The task is to find, among 14 crystals that contain antimony, a crystal whose volume per atom is 30.1 Å³ within 0.6 Å³. The calculations use r2SCAN-L in VASP. They are done one candidate at a time. The mean atomic mass is available for all candidates:

| candidate | structure | mean atomic mass (u) |
|---|---|---|
| B5SbAs4 | R3m | 47.55 |
| SbNO | I2_12_12_1 | 50.59 |
| B3Sb2P | Cmc2_1 | 51.15 |
| YSb | rock salt | 105.33 |
| AlGaInSb3 | I4mm | 96.13 |
| GaSbN2 | R-3m | 54.87 |
| AuPd2SnSb | P3m1 | 130.06 |
| GaIn4B3Sb8 | P3m1 | 95.97 |
| AlSb | NiAs type | 74.37 |
| AlSb | Cm | 74.37 |
| BSb | wurtzite | 66.28 |
| Sc2BiSbS4 | C2 | 68.61 |
| In4BiSb3 | I4mm | 129.19 |
| CaAuSb | P6_3mc | 119.60 |

Earlier results for crystals that contain antimony show a trend. Those with a higher mean atomic mass mostly have a larger volume per atom. We use this to guide the choice. The first candidate is SbNO. Its volume per atom comes out as 19.6 Å³. We are below the target. We pick a crystal with a higher mean atomic mass. That is YSb, with 105.33 u, and it gives 29.7 Å³. The target was 30.1 Å³. This crystal meets it, so the search stops here.